The question here is at which share of Sb replaced by P the lattice parameter a of Ga3Sb2As (Cmc2_1) reaches 4.0460 Å, within 0.0200 Å. I answer it with calculations using MACE-MPA-0+D3(BJ) in MACE. The calculations can be set up at 0, 25, 50, 75 and 100 %, and at no other settings.

First run: at 75 %, the value is 3.9690 Å.

That is lower than wanted. A second run at 50 %, to find the direction, gives 4.0381 Å.

This meets the target of 4.0460 Å within the tolerance, which ends the search.